Which of 17 crystals that contain lithium has a shear modulus of 37.8 GPa, within 3.0 GPa? We calculated the shear modulus for one candidate at a time with PET-OMat-S in UPET.

For each candidate, the mean nearest-neighbour distance from earlier calculations is as follows:

\begin{tabular}{lrr}
\hline
candidate & structure & mean nearest-neighbour distance (Å) \\
\hline
Li2VO3 & Cc & 1.94 \\
Li2TaSbO6 & P4/m & 2.06 \\
Li2CrF6 & P4\_2/mnm & 1.90 \\
LiNi2Ge & Heusler & 2.45 \\
Ba2NaLiP2 & P-62m & 3.04 \\
Li2La2Si2Sn & Cmc2\_1 & 2.79 \\
LiMg2 & P-6m2 & 3.07 \\
Li18Si3Pb5 & P3m1 & 2.68 \\
Li4In2CoCu & R3m & 2.67 \\
Li4InAgPb2 & R-3m & 2.88 \\
Li4SeS & R-3m & 2.50 \\
K2LiFeH6 & P4/mmm & 1.94 \\
LiAu2 & CdI2 type & 2.70 \\
LiCeBi & half-Heusler & 2.98 \\
LiLaNi & P-62m & 2.79 \\
NaLiGa2Se4 & C222\_1 & 2.49 \\
NaLiCo2O4 & C2/m & 2.00 \\
\hline
\end{tabular}

Earlier results for crystals that contain lithium suggest that the shear modulus is mostly lower where the mean nearest-neighbour distance is larger, and the search uses this as a guide. The first candidate is LiAu2, with a shear modulus of 17.3 GPa. The result is below the target, so we moved to LiNi2Ge, whose mean nearest-neighbour distance is smaller at 2.45 Å. It gives 36.0 GPa. This is the crystal sought, so the search ends here.